The target is a volume per atom of 15.328 Å³ for NaTaSO2 (P4/mmm), within 0.040 Å³. I varied the biaxial strain in the (110) plane and calculated each setting with r2SCAN in VASP. I can only run it at -2, -1, 0, +1 and +2 %.

At -2 %, the first result is 14.892 Å³.

The current value is too low. The relevant fact here is that stretching a crystal usually gives it more volume. Following it, the next setting is -1 %. That run gives 15.097 Å³.

Drawing a straight line through the last two points puts the target near +0.1 %. The nearest setting I can use is 0 %. It gives 15.305 Å³.

That result meets the target within the tolerance. No further runs are needed.

This table gives each run in the order I made it.

```
strain (%)  volume per atom (Å³)
-2                        14.892
-1                        15.097
0                         15.305
```